## AlGa2In3N6 (Cm): adjusting the strain along [001] under uniaxial stress to reach a set transverse strain

Using VASP and PBE, we search for the strain along [001] under uniaxial stress at which AlGa2In3N6 (Cm) reaches a transverse strain of 0.35 % within 0.03 %. Calculations are available only at the following settings: -1, -0.5, +0.5 and +1 %.

A first calculation at +1 % returns -0.28 %. So far the result is too low. We know that a crystal that is stretched in one direction usually shrinks across it. Following that, the next run uses -0.5 % and yields 0.18 %. A straight line through the last two runs reaches the target at about -1.05 %. The nearest available setting is -1 %, which gives 0.33 %. This is within the tolerance, so the search ends.